Using VASP 6.6.1 with r2SCAN, the workflow calculates the ionisation energy of 10 films with (11-20) faces that contain fluorine one by one until it finds a value of 5.8 eV, within 0.2 eV. These calculations start from structures relaxed in a preceding step with PBE.

For each candidate, the band gap is known from previous calculations. The values are as follows.

<table>
<tr><th>candidate</th><th>crystal structure</th><th>film</th><th>band gap (eV)</th></tr>
<tr><td>LuF3(11-20)</td><td>P-3m1</td><td>7.7 Å</td><td>7.492</td></tr>
<tr><td>CsNaF2(11-20)</td><td>R-3m</td><td>9.5 Å</td><td>5.285</td></tr>
<tr><td>Rb2SnF6(11-20)</td><td>P-3m1</td><td>9.3 Å</td><td>5.743</td></tr>
<tr><td>CsRbF2(11-20)</td><td>R-3m</td><td>8.4 Å</td><td>5.119</td></tr>
<tr><td>CsLaNF(11-20)</td><td>R3m</td><td>7.7 Å</td><td>1.020</td></tr>
<tr><td>BaSnF6(11-20)</td><td>R-3</td><td>11.4 Å</td><td>5.788</td></tr>
<tr><td>BaCeO2F2(11-20)</td><td>R3m</td><td>4.1 Å</td><td>2.369</td></tr>
<tr><td>KCaCO3F(11-20)</td><td>P-6m2</td><td>5.2 Å</td><td>4.618</td></tr>
<tr><td>Pb2PF(11-20)</td><td>R-3m</td><td>8.3 Å</td><td>0.657</td></tr>
<tr><td>CaClF(11-20)</td><td>P6_3/mmc</td><td>7.8 Å</td><td>6.118</td></tr>
</table>

The choice is guided by earlier results for films with (11-20) faces that contain fluorine, where the ionisation energy is mostly higher when the band gap is larger.

Beginning with BaSnF6(11-20), the workflow obtains an ionisation energy of 9.7 eV. Since the result lies above the target, a crystal with a smaller band gap is taken next: BaCeO2F2(11-20), at 2.369 eV, which gives 5.4 eV. Since the result lies below the target, a crystal with a larger band gap is taken next: KCaCO3F(11-20), at 4.618 eV, which gives 5.9 eV. Since the result lies within the tolerance around the target of 5.8 eV, this crystal is the one sought, and the search is complete.